Which of 9 silver-doped crystals has a substitution energy of 1.670 eV, within 0.200 eV? The substitution energy is calculated with PBEsol in VASP 6.6.1 for one candidate at a time. Earlier calculations provide the distance to the site's neighbours for all candidates. These values are collected below.

| candidate | crystal structure | defect | mean distance to neighbours (Å) |
|---|---|---|---|
| MgGaAu | P-62m | Ag-doped, cell of 27 atoms | 2.735 |
| AlPt | P2_13 | Ag-doped, cell of 32 atoms | 2.674 |
| Lu2MgS4 | spinel | Ag-doped, cell of 28 atoms | 2.485 |
| PdSe2 | Pa-3 | Ag-doped, cell of 24 atoms | 2.700 |
| Li | hcp | Ag-doped, cell of 72 atoms | 2.905 |
| PtIrSi2 | P2_1/m | Ag-doped, cell of 32 atoms | 2.668 |
| Mg3Al2O6 | R3m | Ag-doped, cell of 44 atoms | 2.145 |
| MgNi | CsCl type | Ag-doped, cell of 32 atoms | 2.692 |
| LiMg7 | P-6m2 | Ag-doped, cell of 24 atoms | 3.056 |

Among silver-doped crystals, a larger distance to the site's neighbours mostly goes with a smaller value of substitution energy, according to earlier results. The search makes use of this.

First, Ag-doped MgNi is calculated, giving a substitution energy of 0.006 eV. Too low a value calls for a smaller distance to the site's neighbours, so Ag-doped Lu2MgS4 (2.485 Å) follows. It gives 3.531 eV. A straight line through the last two results places the target at a distance to the site's neighbours of about 2.594 Å. Of the remaining candidates, Ag-doped PtIrSi2 comes closest with 2.668 Å, and it gives 2.322 eV. The result lies above the target. The search therefore moves to Ag-doped AlPt, whose distance to the site's neighbours is larger at 2.674 Å, and obtains 1.558 eV. This is the crystal that was looked for, and the search ends.